Using UPET at the PET-OMat-S level, we search for the biaxial strain in the (001) plane at which Al3GaIn4N8 (Cm) attains a volume per atom of 13.44 Å³, to within 0.01 Å³. Runs are available exclusively at -0.5, 0, +0.5 and +1 %, and no intermediate settings were examined.

An initial run at 0 % yields 13.35 Å³.

The result to date is too low. It is established that stretching a crystal usually gives it more volume, so the search continues with +0.5 %, for which a value of 13.44 Å³ is obtained.

The result agrees with 13.44 Å³ to within the tolerance, so the search ends here, after two runs in total.